For ZrHfPb2O6 (P4/mmm), the question is which pressure yields a volume per atom of 13.38 Å³, within 0.03 Å³. The answer is sought through PBEsol calculations performed with VASP. Only the settings 0, 3, 6 and 9 GPa are accessible to the calculations.

The search begins at 0 GPa, which gives 14.04 Å³. At this stage the result is too high. It is known that pressure lowers the volume per atom. The search therefore moves to 3 GPa, where the value is 13.81 Å³. A linear estimate from the last two results places the target near 8.6 GPa. At 9 GPa, the closest setting available, the value is 13.40 Å³. The target is thereby reached within the tolerance, which ends the search after a total of three runs.